**Matching a wanted minimum direct gap within crystals that contain gallium**

The minimum direct gap should be 0.59 eV, within 0.10 eV. Candidates: 13 crystals that contain gallium, calculated in turn with GLLB-SC in GPAW. All geometries come from a prior relaxation with PBEsol.

Candidates with their known mean atomic mass:

```
candidate,mean atomic mass (u)
Ga3SbAs2 (C2),80
Ga2AsP (Cmm2),61
Ga6AsP5 (P-4m2),54
GaIn4AsP4 (Cm),73
YScGaN3 (Cm),41
Al4GaInP6 (C222),40
Ga2HgS4 (I-4),67
AlGa2InO6 (P-3m1),38
AlGa2Sb3 (Imm2),89
Ga3InAs2P2 (Pmm2),67
Sc3GaO6 (R3),30
GaAlSb2 (R3m),85
GaCuO2 (R-3m),41
```

Earlier results for crystals that contain gallium show that those with a higher mean atomic mass mostly have a smaller minimum direct gap. This guides the choice of the next candidate.

1. The search starts at Ga6AsP5, which gives a minimum direct gap of 2.41 eV.
2. Above target. Next is GaIn4AsP4, with a higher mean atomic mass of 73 u: 1.16 eV.
3. Drawing a straight line through the last two results gives about 82 u for the mean atomic mass. Of those left, Ga3SbAs2 (80 u) is nearest: 0.58 eV.

This crystal matches the target within the tolerance, which ends the search after three runs.